This memo reports a search for the pressure at which AlSbO4 (P3_121) has a band gap of 2.66 eV, to within 0.01 eV. All runs use PBE in Quantum ESPRESSO. Runs are available only at 0, 1.5, 3 and 6 GPa.

The first run, at 0 GPa, gives 2.71 eV. Too high at the extreme setting means every candidate left lies on one side of it. The next run uses 3 GPa and returns 2.66 eV. Since this is within tolerance, the search ends after two runs.